The objective was a Fermi velocity of 14.33 ×10⁵ m/s (tolerance 0.02 ×10⁵ m/s) for ZnAl (R-3m), adjusted through the biaxial strain in the (0001) plane. Runs were done in GPAW 26.7.0 with PBE. The available runs covered 0, +1, +2 and +3 %, and nothing in between or beyond.

The starting point was 0 %. The result was 14.45 ×10⁵ m/s.

Since the first run was already at the limit of the range and gave too high a value, the remaining settings all lay in one direction. +1 % was selected next. Result: 14.32 ×10⁵ m/s.

This satisfied the target value, 14.33 ×10⁵ m/s, within the tolerance. The search was stopped after two runs.